**The mean nearest-neighbour distance of crystals of space group P6_222 and a search for a target value**

The task is to find, among 13 crystals of space group P6_222, a crystal whose mean nearest-neighbour distance is 2.6143 Å to within 0.0400 Å. I run MACE-MPA-0 calculations in MACE 0.3.16 for one candidate after another.

As a guide, here is the known mean atomic mass of each candidate.

```
candidate	mean atomic mass (u)
MoGe2	80.40
NbGe2	79.39
Mg2Co	35.85
CaTeO4	38.61
MoPb2	170.12
LaAl2P	55.96
MoSn2	111.12
CrSi2	36.06
MoSi2	50.71
VSn2	96.12
VSi2	35.70
TiO2	26.62
MoC2	39.99
```

Earlier results on crystals of space group P6_222 link a higher mean atomic mass to a larger mean nearest-neighbour distance in most cases, and I rely on that when picking candidates. I begin the search with TiO2 and obtain a mean nearest-neighbour distance of 1.8245 Å. The result lies below the target. Next I take MoSn2, with a higher mean atomic mass of 111.12 u, and obtain 2.8810 Å. The linear estimate from the last two results is a mean atomic mass of about 89.79 u. Among the remaining crystals, VSn2 with 96.12 u is nearest, and its result is 2.8963 Å. With VSn2 the value moved the wrong way, which shows that the mean atomic mass is not the only thing that matters. The search goes on. To bring the value down, I go to a crystal with a lower mean atomic mass: LaAl2P (55.96 u). It gives 2.6178 Å. This is the crystal I was looking for, so the search ends here.